Setting the in-plane stress of MgO (rock salt) by adjusting the biaxial strain in the (001) plane

Which biaxial strain in the (001) plane brings the in-plane stress of MgO (rock salt) to 2.81 GPa, give or take 0.50 GPa? The calculations below, done with PET-OMAD-S in UPET, settle it. Keep in mind that calculations could only be done for -1.6, -0.8, +0.8 and +1.6 %.

A first run at -0.8 % yields -2.79 GPa.

So far the result is too low, and more stretching needs more tensile stress. That points to +1.6 %, and running it gave 4.72 GPa.

Linearly, the last two runs point to about +0.99 %. I used +0.8 %, the nearest setting, and got 2.49 GPa.

That matches 2.81 GPa within tolerance, so the search is done.

The full list of runs, kept in the order they were carried out, is below.

```
strain (%)  in-plane stress (GPa)
-0.8                        -2.79
1.6                          4.72
0.8                          2.49
```